We're searching for the pressure that gives CsBr (CsCl type) a maximum zone-centre phonon frequency without LO shift of 89 cm⁻¹, plus or minus 3 cm⁻¹, by running PBEsol in Quantum ESPRESSO at several settings. The set of possible runs is limited to 0, 2, 4 and 8 GPa.

So first we try 0 GPa. That gives 69 cm⁻¹. So the opening run was at the edge of the range, and it gave too low a value. There is no room to go further out, which means every remaining candidate is on one side. We take 4 GPa next and get 106 cm⁻¹. A straight line through the last two results hits the target at roughly 2.2 GPa. The nearest setting to that is 2 GPa, which gives 90 cm⁻¹. Since this is within the tolerance of the target value, there is no need for another run.

For reference, here is every run in the order it was made.

| pressure (GPa) | max. phonon at Γ, no LO shift (cm⁻¹) |
|---|---|
| 0 | 69 |
| 4 | 106 |
| 2 | 90 |